At which biaxial strain in the (0001) plane does the maximum atomic spin moment of CrWN2 (P-6m2) reach 0.06 μB, within 0.02 μB? Calculations with PBEsol in Quantum ESPRESSO 7.5 answer this. Runs can only be done at -1.5, -1, -0.5 and 0 %.

A first run at 0 % gives 0.43 μB.

The first run used a setting at one end of the range, and its result was too high. Only settings on one side of it remain. The next run uses −0.5 % and gives 0.29 μB.

A straight line through the last two runs reaches the target at about −1.32 %. The nearest available setting is −1.5 %, which gives 0.06 μB.

That lies within the tolerance around the target of 0.06 μB. The search stops here.